Finding the strain along [010] under uniaxial stress at which CaTi2O4 (Cmcm) reaches a given uniaxial stress

Which strain along [010] under uniaxial stress gives CaTi2O4 (Cmcm) a uniaxial stress of -1.6 GPa, to within 0.3 GPa? Calculations with PBE in Quantum ESPRESSO 7.5 are used to find out. Consider only -1.6, -0.8, +0.8 and +1.6 %, since runs at any other setting are not possible here.

A first calculation at +0.8 % gives 1.7 GPa.

With the value too high, the next setting is chosen on the side indicated by the fact that more stretching needs more tensile stress. This is -1.6 %, and the result is -3.4 GPa.

Drawing a straight line through the last two results puts the target near -0.75 %. The closest setting available is -0.8 %. It gives -1.7 GPa.

Since this agrees with the target -1.6 GPa within the tolerance, the search stops here.